**Which of the crystals that contain iron has the wanted Fermi velocity**

Here the question is which of 10 crystals that contain iron gives a Fermi velocity of 2.23 ×10⁵ m/s. A deviation of 0.04 ×10⁵ m/s is allowed. The Fermi velocity is calculated candidate by candidate, using vdW-DF-cx in SIESTA 5.4.2. The crystal structures were relaxed beforehand with PBEsol. The table lists the mean atomic mass of each candidate. These values are already known.

```
candidate,structure,mean atomic mass (u)
CrFeTeSe,P3m1,78.6
Fe2CoNi,Heusler,57.3
Fe2CoNi,R-3m,57.3
FeCo2Pt,P4/mmm,92.2
Fe2NiCu,R-3m,58.5
FePt,CsCl type,125.5
FeCoNiPd,Pmm2,70.0
MnFeCoNi,Pmm2,57.1
FeNi,P4/nmm,57.3
HfFeCoNi,Pmm2,88.0
```

Earlier results cover crystals that contain iron. In them, the Fermi velocity is mostly higher where the mean atomic mass is higher. This helps decide which candidate to try. Start with FeCo2Pt. The calculation gives 3.15 ×10⁵ m/s. Too high. The next candidate needs a lower mean atomic mass. That is MnFeCoNi, at 57.1 u. Its result is 2.24 ×10⁵ m/s. This crystal meets the target of 2.23 ×10⁵ m/s. The search is complete.